Using SevenNet-l3i5 in SevenNet, we searched among 11 crystals of space group Cmmm for one whose formation energy is −3.1687 eV/atom, allowing a deviation of 0.1000 eV/atom, and calculated the candidates one by one.

The following table lists the candidates together with their mean atomic mass, known in advance.

\begin{tabular}{lr}
\hline
candidate & mean atomic mass (u) \\
\hline
InBiF4 & 66.63 \\
La2YAl3O9 & 39.44 \\
In4As3P & 89.38 \\
TiTa3C4 & 79.85 \\
YNiRh4 & 93.21 \\
Bi4TeSeO4 & 110.65 \\
Co3IrSi8 & 49.47 \\
TiNb3Ru4 & 91.36 \\
NbBiN2Cl2 & 66.80 \\
RuPbO4 & 62.04 \\
ScTaO4 & 48.32 \\
\hline
\end{tabular}

Among crystals of space group Cmmm, a higher mean atomic mass has generally gone together with a higher formation energy in earlier results, so the search was steered accordingly.

1. The search opened with Co3IrSi8, which gave −0.4915 eV/atom.
2. Since the value lay above the target, the next candidate was La2YAl3O9, which has a lower mean atomic mass of 39.44 u, and its calculation returned −3.2672 eV/atom.

The calculation for La2YAl3O9 gave −3.2672 eV/atom, which satisfies the target of −3.1687 eV/atom. In total the search took two runs.